# Which pressure gives the wanted density for Pd (fcc)

Question: at which pressure does the density of Pd (fcc) come to 12.38 g/cm³, within 0.02 g/cm³? I answer it with PET-OMAD-S calculations in UPET 0.3.1. Runs are possible at 0, 2, 4, 6 and 8 GPa only.

I start at 0 GPa. It gives 12.16 g/cm³.

I need to correct a value that is too low. Given that pressure raises the density, the setting to try is 4 GPa. It yields 12.38 g/cm³.

That meets the target: 4 GPa, with 12.38 g/cm³.